The goal here is to find the share of B replaced by Au at which BN (P-6m2) has a gap between filled and empty levels of 4.795 eV, within 0.200 eV. We answer this with r2SCAN+rVV10, using the unnamed plane-wave code. You may choose only among 0, 3.12, 5.56 and 12.5 %, since no other settings can be run.

The first run, at 12.5 %, gives 0.000 eV.

The first run was made at an extreme setting, and the result was below the target. This leaves settings on one side only. We therefore try 3.12 % next and obtain 0.860 eV.

The last step went the right way but not far enough. The next run goes further, to 0 %, and gives 4.864 eV.

This is within the tolerance, so the search ends after three runs.